This section searches for the share of Sc replaced by Al that gives ScNi (CsCl type) a lattice parameter a of 4.0587 Å, with a tolerance of 0.0200 Å. All runs use PBEsol, as implemented in VASP. Calculations are available only at 0, 33.3, 66.7 and 100 %.

At 66.7 %, the first run yields 4.1570 Å.

This is too high, and one run does not show in which direction to go, so a second run is made at 33.3 %. It gives 4.2989 Å.

A straight line through the last two runs reaches the target at about 90 %. The nearest available setting is 100 %, which gives 4.0508 Å.

At 100 %, with 4.0508 Å, the result lies within the tolerance, and the search ends after three runs.

Each run described above appears in the table below, in the order in which it was made.

```
share replaced (%),a (Å)
66.7,4.1570
33.3,4.2989
100,4.0508
```